**In search of the right biaxial strain in the (0001) plane: the minimum direct gap of In2SeS (P-6m2)**

The aim here is to find the biaxial strain in the (0001) plane at which In2SeS (P-6m2) attains a minimum direct gap of 0.709 eV, to within 0.030 eV. The answer comes from calculations with rev-vdW-DF2, run in VASP. Calculations are available only at the following settings: -2, -1, 0 and +1 %.

At 0 %, the starting point, the calculation returns 0.380 eV. The result is too low. To learn which way the value moves, a second calculation is made at +1 %, which returns 0.204 eV. A linear estimate from the two most recent results points to roughly -1.9 %. The closest setting that can be used is -2 %, and it yields 0.722 eV. The value is acceptably close to 0.709 eV, and no further runs are required.